The biaxial strain in the (010) plane is adjusted until the density of MgCd3Se2S2 (Amm2) lies within 0.01 g/cm³ of 4.82 g/cm³. Each run uses PBEsol as implemented in GPAW. The calculations are available only at the following settings: -2.4, -1.2, 0, +1.2 and +2.4 %.

Starting at +2.4 %, the calculation returns 4.59 g/cm³. It is known that stretching a crystal usually lowers its density. With the current value too low, this fixes the side on which the next setting lies. The run at +1.2 % gave 4.65 g/cm³.

A straight line through the last two runs reaches the target at about -2.2 %. The nearest available setting is -2.4 %, which gives 4.82 g/cm³. The result meets the target of 4.82 g/cm³ within the tolerance. No further run is needed, and the search ends after three runs.

The complete set of runs is given below in the order of execution.

| strain (%) | density (g/cm³) |
|---|---|
| 2.4 | 4.59 |
| 1.2 | 4.65 |
| -2.4 | 4.82 |